The task: find, among 9 films with (100) faces, a crystal whose ionisation energy is 4.85 eV within 0.08 eV. We run PBE in CP2K 2026.2, one candidate at a time. Structure relaxation was done first, with PBEsol, and the values here build on those structures. The table shows the band gap of every candidate, taken from earlier calculations.

\begin{tabular}{lrrr}
\hline
candidate & crystal structure & film & band gap (eV) \\
\hline
Sc2AlIn2N5(100) & – & 9 Å, Al at the surface & 0.2 \\
AlInO3(100) & C2/m & 18.9 Å & 2.6 \\
SiGe(100) & I-4m2 & 3.9 Å, H-capped & 2.1 \\
ScAlO3(100) & C2/m & 18.5 Å & 4.2 \\
SrCaTi2O6(100) & I-42m & 5.4 Å & 3.3 \\
Sc3Al2N5(100) & C2/m & 13.3 Å & 0.3 \\
CdPbSe2(100) & Pmn2\_1 & 6.1 Å & 0.8 \\
AlBN2(100) & Pmn2\_1 & 12.7 Å & 2.9 \\
Mg3Zn2O5(100) & C2/m & 4.3 Å & 0.0 \\
\hline
\end{tabular}

Among films with (100) faces, a larger band gap has mostly gone with a higher ionisation energy in earlier results. That guides which candidate we try. Starting with SrCaTi2O6(100), we get 5.68 eV. That is too high, so the next pick has a smaller band gap: SiGe(100), at 2.1 eV. It gives 5.01 eV. Since that is too high, we choose CdPbSe2(100), with a smaller band gap of 0.8 eV, and obtain 4.89 eV. The search stops with this crystal, since it is the one we were looking for.